For Cu2WS4 (single layer), which biaxial strain in its plane gives a film height of 2.59 Å within 0.01 Å? Calculations with PET-OMat-S in UPET 0.3.1 decide. Given: calculations can be carried out at 0, +1, +2 and +4 % and at no intermediate or further setting.

Starting at +1 %: 2.57 Å. Since the value is too low and one run cannot show the direction, the next run is at +4 %. It gives 2.50 Å.

By a straight line through the last two points, the target lies at about +0.1 %. Next run at 0 %, the nearest possible setting, gives 2.59 Å. The target is 2.59 Å, and this result is within the tolerance. Total: three runs.